For Y2ZnRh (P4/mmm), the biaxial strain in the (001) plane that gives a mean nearest-neighbour distance of 3.0273 Å, within 0.0030 Å, is sought with PBE calculations in VASP 6.6.1. The search is limited to runs at -3, -1.5, 0, +1.5 and +3 %.

At 0 %, the result is 3.0125 Å. So far the result is too low, and stretching a crystal usually moves its atoms apart. The search therefore moves to +3 %: 3.0467 Å. On a straight line through the last two points, the target lies at about +1.3 %. A run at the nearest setting, +1.5 %, gives 3.0290 Å. That meets the target of 3.0273 Å within tolerance. The search stops here, after three runs.